At which biaxial strain in the (0001) plane does W3MoSe4S4 (P3m1) reach a mean nearest-neighbour distance of 2.460 Å, within 0.001 Å? This is answered with PBE+D3(BJ) calculations in VASP. Only the settings -3, -2, -1 and 0 % are available for calculation.

The first run, at −3 %, gives 2.443 Å.

The last result was too low. The relevant physical fact is that stretching a crystal usually moves its atoms apart. Accordingly, −1 % was chosen next. This run gave 2.454 Å.

A linear estimate from the last two runs places the target near +0.1 %. The run at 0 %, the nearest available setting, gives 2.460 Å.

The deviation from 2.460 Å is within the tolerance. In total, the search took three runs.